## Biaxial strain in the (001) plane as a control on the density of LiCl (rock salt)

Using PBE in GPAW 26.7.0, we look for the biaxial strain in the (001) plane that brings the density of LiCl (rock salt) to 2.01 g/cm³, within 0.01 g/cm³. Runs are available at 0, +1.2, +2.4 and +3.6 % and at no other setting, so the answer must be one of these.

At 0 %, our first run yields 2.07 g/cm³.

The last value is too high, and stretching a crystal usually lowers its density. So we step to +2.4 %, where the calculation returns 2.01 g/cm³. The result matches 2.01 g/cm³ within the tolerance, which ends the search.